Let us ask at what biaxial strain in its plane the electron affinity of WMoSe2S2 (single layer) equals 4.05 eV, allowing a tolerance of 0.02 eV. The answer comes from calculations with revTPSS, made in VASP 6.6.1. The crystal structures had been relaxed beforehand with another method, PBE. Only a discrete set of settings can be examined here, namely 0, +0.75, +1.5 and +2.25 %.

At +1.5 %, the starting point, the result is 4.24 eV. That lies above the target, but from one point we cannot yet tell the direction. A second run at +2.25 % gives 4.35 eV. A straight line through the last two points meets the target at about +0.20 %. The nearest available setting, 0 %, yields 4.04 eV. With this result inside the tolerance, the search is complete. It took three runs.